## Screening films that contain nitrogen for a target ionisation energy

The goal is a crystal with an ionisation energy of 3.592 eV, within 0.100 eV, from a pool of 13 films that contain nitrogen. Calculations with PBE, run in Quantum ESPRESSO, check the candidates one by one.

The table shows the mean nearest-neighbour distance for every candidate, taken from earlier calculations.

| candidate | crystal structure | film | mean nearest-neighbour distance (Å) |
|---|---|---|---|
| GaAlN2(100) | Pmn2_1 | 6.3 Å | 1.8496 |
| Y2Sc2InN5(110) | I4/mmm | 4.7 Å | 2.2127 |
| InAlN2(11-20) | R3m | 5.0 Å | 1.9100 |
| AlGaIn2N4(11-20) | P3m1 | 6.7 Å | 1.9627 |
| ScAlN2(110) | P4/mmm | 6.5 Å | 2.0782 |
| Ge2N2O(010) | Cmc2_1 | 11.7 Å | 1.7914 |
| SiGeN2O(100) | P2_1 | 14.5 Å | 1.6966 |
| YAl3N4(100) | C2/m | 14.8 Å | 1.9847 |
| SrMg2N2(11-20) | P-3m1 | 5.5 Å | 2.2017 |
| Lu2Sc3N5(010) | Immm | 9.2 Å | 2.2222 |
| ZnSiN2(11-20) | R3m | 9.3 Å | 1.7699 |
| Si15P2N18(0001) | – | 7 Å, P at the surface | 1.7188 |
| B4PN3(010) | Cm | 4.1 Å | 1.5636 |

Among films that contain nitrogen, a larger mean nearest-neighbour distance has mostly gone with a lower ionisation energy in earlier results, and the search uses this to pick candidates.

The search starts with AlGaIn2N4(11-20), whose ionisation energy turns out to be 5.455 eV. Since the result is too high, the search turns to Lu2Sc3N5(010), whose mean nearest-neighbour distance is larger at 2.2222 Å. Its result is 3.393 eV. A linear estimate from the last two results points to a mean nearest-neighbour distance near 2.1972 Å. The closest remaining candidate is SrMg2N2(11-20), with 2.2017 Å, and its result is 3.289 eV. Against the rule of thumb, SrMg2N2(11-20) takes us further from the target. The mean nearest-neighbour distance is evidently not the only thing that counts, and the search continues. Since the result is too low, the search turns to ScAlN2(110), whose mean nearest-neighbour distance is smaller at 2.0782 Å. Its result is 3.635 eV. This time the value, 3.635 eV for ScAlN2(110), lies within tolerance, so the search stops after four runs.